At which biaxial strain in the (001) plane does the volume per atom of Ge2Pb2Te3Se3 (Cm) come to 29.178 Å³, within 0.040 Å³? Calculations with rVV10 in the unnamed code are used to answer this. The available settings are limited to -3, -1.5, 0, +1.5 and +3 %.

At 0 %, the first calculation gives 29.619 Å³. The next run uses -1.5 % and gives 29.379 Å³. It was chosen because the value so far is too high and stretching a crystal usually gives it more volume. The last two runs define a straight line that meets the target at about -2.8 %. Running at the nearest available setting, -3 %, gives 29.160 Å³. This meets the target: at -3 %, the result is 29.160 Å³, after three runs in total.